A beginner's guide to choosing among crystals of three elements by minimum direct gap

Using r2SCAN in GPAW 26.7.0, we calculate the minimum direct gap of one candidate at a time, looking among 10 crystals of three elements for one that gives 0.422 eV within 0.100 eV. The geometry of each crystal comes from an earlier relaxation with PBEsol, a separate method.

We already have the mean atomic mass for all the candidates, as listed here.

| candidate | structure | mean atomic mass (u) |
|---|---|---|
| LuYO3 | I4/mcm | 62.4 |
| Li7AgO4 | R-3m | 18.4 |
| KClO3 | R3m | 24.5 |
| AgAu2N | P4/mmm | 129.0 |
| In3As2P | P3m1 | 87.5 |
| Al5InN6 | P3m1 | 27.8 |
| CaY2Se4 | spinel | 76.3 |
| HgZnTe2 | R3m | 130.3 |
| Ga2InP3 | P3m1 | 57.9 |
| BaNiO3 | P6_3mc | 48.8 |

For crystals of three elements, earlier results suggest that a higher mean atomic mass usually goes with a smaller minimum direct gap. This helps us decide which candidate to try.

The first candidate is Ga2InP3, and its minimum direct gap comes out as 1.482 eV.

Too high. The next candidate should have a higher mean atomic mass, so we take In3As2P, at 87.5 u, and get 0.370 eV.

This crystal matches the target closely enough, and the search is complete.